Calculations with PBEsol in Quantum ESPRESSO 7.5 were made to find at which strain along [100] under uniaxial stress the minimum direct gap of SiO2 (I4_1/amd) would come to 6.908 eV, with a tolerance of 0.005 eV. Calculations could be performed at -2.4, -1.6, -0.8 and 0 %, and at these settings alone.

The search began at 0 %, where the value came out at 6.806 eV. A value that was too low came from the first run, which had used the outermost setting. This left settings on a single side, and the run with −0.8 % that came next gave 6.844 eV. A straight line through the two most recent runs met the target at roughly −2.15 %. Since −2.4 % was the nearest available setting, it was taken next. It gave 6.909 eV. This lay within the tolerance of the target, and the search ended there after three runs.